## A search among crystals of two elements for a prescribed shear modulus

Calculations with SevenNet-0, performed in SevenNet 0.13.0 for one candidate at a time, are used to find which of 11 crystals of two elements has a shear modulus of 42 GPa to within 1 GPa.

For each candidate, the volume per atom is available from earlier calculations. The values are as follows.

```
candidate,structure,volume per atom (Å³)
V3Ni,Pm-3n,12.8
Nb3Sb,Pm-3n,18.7
Si3Sb4,P6_3,32.6
ZnTe,zinc blende,29.6
Sr3Bi4,Fdd2,37.0
Al4Co,R-3m,15.0
HfSe2,P2_1/c,23.3
CdS,zinc blende,26.2
K2O,P-3,22.5
MgSe,zinc blende,27.0
SnS,rock salt,25.0
```

The choice of candidates is guided by earlier results for crystals of two elements, in which a larger volume per atom mostly accompanies a lower shear modulus. The first candidate is CdS, with a calculated shear modulus of 11 GPa. This is too low, so a crystal with a smaller volume per atom is taken next. The choice is Al4Co, with a volume per atom of 15.0 Å³, and it gives 22 GPa. The value is below the target. A smaller volume per atom is therefore sought, and V3Ni (12.8 Å³) is calculated next, giving 42 GPa. It is thus the crystal that was sought, and the search ends here.